A crystal with a given band gap among crystals that contain tin

Search over 10 crystals that contain tin for a band gap of 1.791 eV within 0.090 eV. Method: RPBE in Quantum ESPRESSO, one candidate per run. The geometries come from an earlier relaxation with PBEsol.

The table gives the known mean atomic mass for every candidate.

| candidate | structure | mean atomic mass (u) |
|---|---|---|
| Si3SnO8 | P3 | 27.6 |
| Hf2Fe4SnC | P4/mmm | 88.9 |
| HfTiSn2O6 | I4mm | 56.0 |
| W2MoSnO8 | Immm | 59.2 |
| SrZrSnPbO6 | P4/mmm | 60.1 |
| SnPbO3 | cubic perovskite | 74.8 |
| Si2Ge4SnPb | Fmm2 | 84.1 |
| NiCuSn | P3m1 | 80.3 |
| Ba2ZrSnSe6 | P4/mmm | 95.8 |
| LiSn2BiO6 | R3 | 54.9 |

For crystals that contain tin, earlier results link a higher mean atomic mass mostly to a smaller band gap. The next candidate is picked accordingly. For NiCuSn, tried first, the band gap comes out at 0.000 eV. Too low, hence LiSn2BiO6, with mean atomic mass 54.9 u, which is lower. It gives 2.111 eV. Linear estimate from the last two results: mean atomic mass about 58.8 u. Closest remaining: W2MoSnO8 at 59.2 u, result 0.000 eV. A linear estimate places the target near a mean atomic mass of 55.6 u. Of the remaining candidates, HfTiSn2O6 (56.0 u) is closest and yields 1.543 eV. No remaining candidate lies in the required mean atomic mass window of 54.9 u to 56.0 u, which follows from the results and the rule that guided the search. The search therefore stops here, after four runs. Closest was HfTiSn2O6, at 1.543 eV.